## The exciton binding energy of crystals of three elements and the search for a wanted value

Among 16 crystals of three elements, we look for one whose exciton binding energy comes to 0.61 eV within 0.05 eV, calculating the exciton binding energy with HSE06+BSE in VASP for one candidate after another. The geometries on which these values rest were obtained earlier by relaxation with r2SCAN.

Previous calculations have already established the refractive index at 589 nm with excitons of the candidates, and these values are listed here.

```
candidate,structure,"refractive index at 589 nm, with excitons"
AlPS4,I-4,2.40
Li3SbO4,P-43n,1.95
AgBO2,I-42d,2.10
NaNbO3,R-3,2.12
TiZnF6,R-3,1.70
AlAgO2,P6_3/mmc,2.46
Sr6TiO8,Fm-3m,2.00
CaPb3F8,Pm-3m,1.95
ZnAgF3,cubic perovskite,1.66
NaYO2,R-3m,2.00
CaHF,P4/nmm,1.85
SnSiO4,P312,1.69
YAgO2,R-3m,2.37
ScTaO4,P2/c,2.28
Ca4ClF7,Pm,1.60
ScVO4,I4_1/amd,2.26
```

Earlier results for crystals of three elements show that those with a higher refractive index at 589 nm with excitons mostly have a smaller exciton binding energy. This guides the choice among the candidates.

We begin with NaYO2, for which the calculation gives 0.85 eV. To bring the result down, a crystal with a higher refractive index at 589 nm with excitons is chosen, namely NaNbO3 at 2.12, and it yields 1.27 eV. Contrary to the rule of thumb, NaNbO3 takes the result further from the target, which shows that the refractive index at 589 nm with excitons is not the only factor at work. We continue the search all the same. As the last result is too high, we move to AlAgO2, whose refractive index at 589 nm with excitons is higher at 2.46, and obtain 0.32 eV. The last two results, read as a straight line, place the target at a refractive index at 589 nm with excitons of about 2.36. This points to YAgO2, the nearest of the remaining candidates at 2.37, which gives 0.60 eV. This is the crystal that was sought, and the search ends here.